The aim was to find the biaxial strain in the (001) plane at which the band gap of MoO3 (P2_1/m) reached 1.99 eV within 0.02 eV. This was determined from LDA calculations in Quantum ESPRESSO 7.5. All crystal structures had been relaxed with r2SCAN+rVV10 before these calculations. The grid of settings comprised 0, +1.5, +3 and +4.5 % only.

The search began at +1.5 %, where the value was 2.18 eV. A second run was needed to determine the direction, because the value was too high. At 0 % it gave 1.98 eV. With this result inside the tolerance, the search ended. Interpolation between the runs placed exactly 1.99 eV at about +0.07 %.